Matching a wanted volume per atom in WMoSe2S2 (P-6m2) by changing the strain along [1-100] under uniaxial stress

The question is at which strain along [1-100] under uniaxial stress the volume per atom of WMoSe2S2 (P-6m2) reaches 18.10 Å³, within 0.01 Å³. I answer it with LDA calculations in SIESTA 5.4.2. Keep in mind that the setup allows -1, -0.5, 0, +0.5 and +1 % and nothing else.

Starting at 0 %, I get a value of 18.12 Å³. The value so far is too high. Since stretching a crystal usually gives it more volume, I move to -1 %, which gives 18.01 Å³. The target lies between the results at -1 % and 0 %, so I try -0.5 %, which lies between them. It gives 18.06 Å³. Although 18.10 Å³ falls between the results for the neighbouring settings -0.5 % and 0 %, neither of them comes within the tolerance, so the search ends without a match. Of the two, 0 % comes closest with 18.12 Å³, and interpolating linearly between them puts the target near -0.17 %.